Using VASP 6.6.1 with r2SCAN, the minimum direct gap was computed candidate by candidate to find which of 12 crystals of space group Cm comes to 2.171 eV within 0.100 eV. The formation energy of each candidate, known from earlier calculations, is listed in the following table.

```
candidate      formation energy (eV/atom)
ZnHgSnTe3                          -0.228
HfIn4Si2GeO14                      -2.424
AlIn6As5P2                         -0.415
InGe2SbTe5                         -0.121
HfGa4Si2GeO14                      -2.496
YSc2InN4                           -1.556
ZrHf2Pb3O9                         -2.827
MgZnHgTe3                          -0.591
Zn5Se2S3                           -0.921
Al2GaInP4                          -0.580
Ga2Se2S                            -0.726
B3SbAsP                            -0.028
```

For crystals of space group Cm, earlier results indicate that the minimum direct gap is mostly smaller where the formation energy is higher. This relation was used to choose candidates.

The search opens with B3SbAsP, whose minimum direct gap comes out at 1.234 eV.

Since the value falls short, a candidate with a lower formation energy comes next. That is Zn5Se2S3 (-0.921 eV/atom), which gives 2.260 eV.

At 2.260 eV, Zn5Se2S3 meets the target, which completes the search after two runs.